This entry searches for the pressure at which the volume per atom of AlBN2 (P-6m2) is 10.9 Å³, allowing 0.1 Å³. PBE+D3(BJ) calculations in VASP 6.6.1 supply the values. The setup allows runs at 0, 1, 2 and 4 GPa, with no settings in between or beyond these.

I start at 0 GPa, which gives 12.2 Å³. The value so far is too high. Since pressure lowers the volume per atom, the next run moves to 2 GPa, which gives 11.4 Å³. A linear estimate from the last two points puts the target near 3.3 GPa. I run at 4 GPa, the closest setting, and get 10.9 Å³. With this result inside the tolerance, the search is complete after three runs.

The runs described so far are listed below in the order in which they were done.

| pressure (GPa) | volume per atom (Å³) |
|---|---|
| 0 | 12.2 |
| 2 | 11.4 |
| 4 | 10.9 |